## Finding the right pressure for a target mean nearest-neighbour distance in InAgMo2O8 (I-4)

My question here is simple: what pressure brings the mean nearest-neighbour distance of InAgMo2O8 (I-4) to 1.890 Å, give or take 0.001 Å? To find out, I ran CHGNet 0.3.0 calculations in the chgnet package. Only the following settings could be computed: 0, 5, 10, 15 and 20 GPa.

My first run, at 0 GPa, gives 1.911 Å. So far the value was too high. It is well established that pressure usually brings the atoms closer together, so the next setting to try was 5 GPa, and it gave 1.902 Å. The linear estimate from the last two runs is about 11.7 GPa. The nearest setting I can use is 10 GPa, which gives 1.897 Å. By a straight line through the last two points, the target should lie around 17.0 GPa. At 15 GPa, the nearest setting, the result is 1.891 Å. That result lies within the tolerance, so four runs were all it took.